**Searching crystals of space group C2/m for a target mean nearest-neighbour distance**

Among 10 crystals of space group C2/m, one with a mean nearest-neighbour distance of 2.6412 Å (tolerance 0.0200 Å) is sought. Each candidate is calculated in turn with PBE in VASP. Each candidate's mean atomic mass is known beforehand and given below.

```
candidate,mean atomic mass (u)
NaLiSc2O4,22.98
Zr3Hf2O10,52.71
Cu2Pd5,94.17
TaW2Si6,79.68
HfNbO4,55.90
Mn4AlGaP4,44.04
Zn4Cu,65.01
Hf2VC3,73.99
Zr2HfTiS8,55.44
Ca4SbPI2,70.86
```

For crystals of space group C2/m, earlier results link a higher mean atomic mass mostly to a larger mean nearest-neighbour distance. The next candidate is picked accordingly.

1. The first candidate is Zr3Hf2O10, with a mean nearest-neighbour distance of 2.1989 Å.
2. The result is too low. TaW2Si6, with the higher mean atomic mass of 79.68 u, follows and gives 2.6412 Å.

The result meets 2.6412 Å within the tolerance, and this crystal is the one looked for.